**Finding a crystal with a given elastic constant C33 among crystals of space group R3m that contain germanium**

The task is to find, among 9 crystals of space group R3m that contain germanium, one with an elastic constant C33 of 113 GPa to within 10 GPa. I run PBE in the unnamed plane-wave code for one candidate after another.

For each candidate, the mean nearest-neighbour distance from earlier calculations is:

| candidate | mean nearest-neighbour distance (Å) |
|---|---|
| Ge4SeS7 | 2.4468 |
| Ge2SnN4 | 2.0031 |
| Ge4TeSe3 | 2.6854 |
| SiGe4SnN8 | 1.9186 |
| MgGeN2 | 1.8938 |
| GeSnC2 | 2.0421 |
| GeSnTeSe | 2.8668 |
| Si9Ge5 | 2.3914 |
| CaSiGe | 2.6941 |

The choice follows what earlier results show for crystals of space group R3m that contain germanium, namely that the elastic constant C33 tends to fall as the mean nearest-neighbour distance rises.

1. For Ge2SnN4, the first candidate, the elastic constant C33 comes out as 394 GPa.
2. Too high, so I move to a larger mean nearest-neighbour distance and pick Ge4TeSe3 (2.6854 Å). The result is 33 GPa.
3. The straight line through the last two results crosses the target at a mean nearest-neighbour distance near 2.5342 Å. The nearest candidate still open is Ge4SeS7, with 2.4468 Å, and its result is 106 GPa.

The result lies within the tolerance, so this crystal is the one sought.